## Matching a volume per atom within crystals that contain lithium

We search 11 crystals that contain lithium for a volume per atom of 26.760 Å³ within 0.500 Å³, running PBE in Quantum ESPRESSO for one candidate after another.

For all candidates, the mean atomic mass is known in advance:

| candidate | structure | mean atomic mass (u) |
|---|---|---|
| LiAg | NiAs type | 57.41 |
| LiMoP2O8 | P3 | 24.40 |
| LiAgI2O6 | P3 | 46.46 |
| Li6ZnCl8 | Fm-3m | 26.04 |
| LiNiO2 | I4_1/amd | 24.41 |
| LiMgAs | half-Heusler | 35.39 |
| SrLiB3S6 | Cc | 29.03 |
| CsLiF2 | P4/mmm | 44.46 |
| Li2La | P6/mmm | 50.93 |
| LiCuH2 | P6_3/mmc | 18.13 |
| Li2ZrWO6 | R3 | 38.49 |

In earlier results for crystals that contain lithium, the volume per atom is mostly larger where the mean atomic mass is higher. The search relies on this within these crystals.

First, LiCuH2 is calculated, giving a volume per atom of 7.377 Å³. Since the value is too low, we choose Li2La, whose mean atomic mass is higher at 50.93 u. The result is 26.747 Å³. It is the crystal that was looked for, found after two runs.